# Substitution energy across point defects in crystals that contain aluminium: search for a target value

Which of 12 point defects in crystals that contain aluminium has a substitution energy of 6.865 eV, within 0.200 eV? We calculate the substitution energy for one candidate at a time with PBEsol in the unnamed plane-wave code. Earlier calculations give the change in volume per atom of each candidate, as listed below.

| candidate | crystal structure | defect | change in volume (%) |
|---|---|---|---|
| Ti3Ta3Al2C4 | P3m1 | Nb-doped, cell of 48 atoms | 0.2 |
| Al3Cu2 | P-3m1 | Si-doped, cell of 30 atoms | -0.1 |
| Al3Ni2 | P-3m1 | Co-doped, cell of 45 atoms | -0.1 |
| MgAl2O4 | spinel | Ge-doped, cell of 56 atoms | 1.4 |
| Al4CuRu | I422 | Ni-doped, cell of 24 atoms | 0.2 |
| Sc2AlInO6 | R3 | Pb-doped, cell of 40 atoms | 4.2 |
| GaAlN2 | Cm | Zn-doped, cell of 36 atoms | 0.2 |
| MnAlCo2 | Heusler | Cu-doped, cell of 32 atoms | 0.1 |
| TiAl2 | Cmmm | Ta-doped, cell of 36 atoms | 0.1 |
| NbAlRu2 | Heusler | Cd-doped, cell of 32 atoms | 1.0 |
| Al2SiGeO7 | Cm | Sb-doped, cell of 44 atoms | 1.5 |
| Ba3AlAs3 | Cmce | Cs-doped, cell of 28 atoms | 1.0 |

Among point defects in crystals that contain aluminium, a larger change in volume per atom mostly goes with a higher substitution energy, according to earlier results. The search uses this to choose among the candidates. We start with Zn-doped GaAlN2, which gives 2.623 eV. The result lies below the target. We move to a larger change in volume per atom and take Sb-doped Al2SiGeO7 (1.5 %), which yields 6.922 eV. With this result, the crystal matches the target, and the search finishes.